To find a crystal among 10 sheets that contain chlorine with an ionisation energy of 8.962 eV to within 0.100 eV, sequential HSE06@PBE calculations were carried out in GPAW 26.7.0. All calculations used structures previously relaxed with rev-vdW-DF2.

The band gap of each candidate, known from earlier calculations, is listed below.

```
candidate,form,band gap (eV)
WCl2O2,single layer,3.3
ZnCl2,2 layers,5.8
CdSnCl4,single layer,3.9
Ge2NCl,2 layers,1.3
CaCl2,2 layers,7.2
MgCl2,single layer,7.4
MoCl3,2 layers,1.7
GeSnPCl,single layer,1.6
PbCl2,"parallel, Cl over Pb",4.0
Ag2ReCl6,2 layers,2.5
```

Earlier results for sheets that contain chlorine showed that those with a larger band gap mostly had a higher ionisation energy. This trend guided the choice of candidates.

The search started with GeSnPCl and obtained 5.813 eV. The value lay below the target, and the search moved to a larger band gap. The candidate CaCl2, with a band gap of 7.2 eV, gave 9.010 eV. This value fell within the tolerance, so the crystal was accepted and the search was concluded.